SiGe3 (P-4m2): the strain along [001] under uniaxial stress that gives a chosen mean nearest-neighbour distance

The question here is the strain along [001] under uniaxial stress at which the mean nearest-neighbour distance of SiGe3 (P-4m2) comes to 2.4274 Å, within 0.0009 Å. It is answered by calculations with Tersoff in LAMMPS 22 Jul 2025. Calculations can be done at 0, +1.5, +3 and +4.5 % and at no other setting.

The search begins at +4.5 %, with a result of 2.4345 Å. It is known that stretching a crystal usually moves its atoms apart. With the current value too high, the search continues at +1.5 %, which yields 2.4218 Å. The last two runs, joined by a straight line, point to about +2.8 %. At +3 %, the nearest setting available, the result is 2.4280 Å. The result lies close enough to 2.4274 Å, so the search stops after three runs.